Biaxial strain in the (001) plane needed for a chosen strain normal to the plane in Nb2W2TeSe7 (Pm)

The strain normal to the plane of Nb2W2TeSe7 (Pm) should come to −0.5 %, within 0.1 %. I search over the biaxial strain in the (001) plane, with r2SCAN+D3(BJ) in VASP. Only -3, -1.5, +1.5 and +3 % can be computed, so I stay with those.

I start at +3 %. It gives −1.1 %. Current result: too low. Because a crystal that is stretched in a plane usually gets thinner across it, the next setting is +1.5 %. It gives −0.6 %. That meets the target of −0.5 %, and I end the search.